## Finding the biaxial strain in its plane that gives P (single layer) a chosen maximum zone-centre phonon frequency without LO shift

At what biaxial strain in its plane does the maximum zone-centre phonon frequency without LO shift of P (single layer) reach 437.2 cm⁻¹, within 0.8 cm⁻¹? We answer this with calculations using SevenNet-l3i5 in SevenNet 0.13.0. Only the following settings are available for runs: -1.6, -0.8, 0, +0.8 and +1.6 %.

At 0 %, the starting point, the result is 431.1 cm⁻¹.

The first value lies below the target. To learn which way to move, we add a run at −0.8 %, giving 434.5 cm⁻¹.

Drawing a straight line through the last two results, we expect the target near −1.44 %. We run at −1.6 %, the closest setting available, and obtain 437.0 cm⁻¹.

This result is close enough to the target of 437.2 cm⁻¹, and we stop here after three runs.